Adjustment of strain along [100] under uniaxial stress to reach a set volume per atom for B8PN7 (Cm)

For B8PN7 (Cm), the strain along [100] under uniaxial stress giving a volume per atom of 6.551 Å³, to within 0.008 Å³, was sought through a series of calculations with GFN1-xTB in tblite. Calculations could be carried out only at -1.6, -0.8, 0, +0.8 and +1.6 %.

The first run, at 0 %, gave 6.594 Å³.

-0.8 % was tried next and gave 6.555 Å³. It had been chosen because the value was too high and because stretching a crystal usually gives it more volume. With this value inside the tolerance, the search was complete after two runs.